# Searching crystals that contain aluminium for a target minimum direct gap

Using VASP 6.6.1 with HSE06, we calculate the minimum direct gap of 10 crystals that contain aluminium one at a time, until one reaches 2.17 eV within 0.20 eV. Geometries were relaxed with r2SCAN before the runs reported here. The table below lists the mean atomic mass of each candidate, which is already known.

| candidate | structure | mean atomic mass (u) |
|---|---|---|
| CaZrAl2O6 | R32 | 28.13 |
| AlPO4 | I-4 | 20.33 |
| AlGaIn2P4 | P-4m2 | 56.28 |
| SrAl2C2 | P-3m1 | 33.12 |
| ScAl5N6 | P-4m2 | 21.99 |
| AlBAsN | P3m1 | 31.68 |
| Al2InSbAs2 | Imm2 | 73.40 |
| InAlN2 | Pna2_1 | 42.45 |
| AlGa5Sb6 | P3m1 | 92.18 |
| AlN | P4_2/mnm | 20.49 |

Among crystals that contain aluminium, a higher mean atomic mass has mostly gone with a smaller minimum direct gap in earlier results, and the search uses this as a guide. We start with CaZrAl2O6, which gives 5.27 eV. Above target, so we choose a higher mean atomic mass. AlGaIn2P4 (56.28 u) gives 2.19 eV. With this result, the crystal that was looked for is found after two runs.